The task is to find which of 10 crystals that contain phosphorus has an effective electron mass of 0.22 mₑ, within 0.01 mₑ. The effective electron mass is calculated for one candidate at a time with r2SCAN in VASP. From previous calculations, the following values of the minimum direct gap are known for the candidates.

```json
[
  {"candidate": "Ca8Bi3PO2 (Amm2)", "minimum direct gap (eV)": 1.601},
  {"candidate": "GaIn4P5 (Imm2)", "minimum direct gap (eV)": 1.150},
  {"candidate": "Li3P (P6_3/mmc)", "minimum direct gap (eV)": 2.518},
  {"candidate": "Ga2In2AsP3 (Pm)", "minimum direct gap (eV)": 0.651},
  {"candidate": "Al2GaP2N (P3m1)", "minimum direct gap (eV)": 0.552},
  {"candidate": "KNiPS4 (P4_2/mnm)", "minimum direct gap (eV)": 1.222},
  {"candidate": "NbRuP (half-Heusler)", "minimum direct gap (eV)": 1.845},
  {"candidate": "AlGa3As3P (Cm)", "minimum direct gap (eV)": 1.411},
  {"candidate": "In4SbAsP2 (I-42m)", "minimum direct gap (eV)": 0.322},
  {"candidate": "Ca2PF (P-3m1)", "minimum direct gap (eV)": 0.717}
]
```

Earlier results for crystals that contain phosphorus show that those with a larger minimum direct gap mostly have a larger effective electron mass. This trend guides the choice of candidates here.

The first calculation, for Ca2PF, yielded 0.28 mₑ. As the value is too high, the search moved to a smaller minimum direct gap, choosing Al2GaP2N (0.552 eV). The calculation gave 0.22 mₑ. The result matches the target of 0.22 mₑ, so this is the crystal that was looked for. The search took two runs.